To locate the strain along [0001] under uniaxial stress that brings the density of HfB2 (P6/mmm) to 11.36 g/cm³ (tolerance 0.01 g/cm³), we carried out a series of PET-OMAD-S calculations with UPET. Calculations are available only at the following settings: -2.4, -1.6, -0.8 and 0 %.

The search started at −0.8 % with a result of 11.41 g/cm³. Because stretching a crystal usually lowers its density, a value that is too high indicates on which side the target lies. The next run was therefore made at 0 % and yielded 11.36 g/cm³. This agrees with the target of 11.36 g/cm³ within the tolerance, and the search ends after two runs.